### Fermi velocity of AlNi (CsCl type) as a function of pressure

Calculations with PBEsol in the unnamed plane-wave code locate the pressure that brings the Fermi velocity of AlNi (CsCl type) to 7.40 ×10⁵ m/s, within 0.01 ×10⁵ m/s. The runs are restricted to 0, 3, 6, 9 and 12 GPa.

The first run, at 0 GPa, gives 7.34 ×10⁵ m/s.

A value below the target at the outermost setting leaves settings on one side only. The next, 3 GPa, yields 7.40 ×10⁵ m/s. This is within the tolerance of the target, and the search ends.